Target: a band gap of 1.19 eV for Sb2S3 (single layer), within 0.01 eV, to be reached by adjusting the biaxial strain in its plane. Runs use PBE in GPAW 26.7.0. Calculations are available at 0, +0.8, +1.6 and +2.4 % and at no other settings.

At 0 % the result is 1.26 eV. The first run used an extreme setting and gave a value that is too high, so only settings on one side remain. Next is +0.8 %, which gives 1.23 eV. Following a straight line through the last two runs, about +1.87 % should hit the target. At +1.6 %, the nearest setting available, the result is 1.19 eV. Target reached within the tolerance after three runs, so no further runs are needed.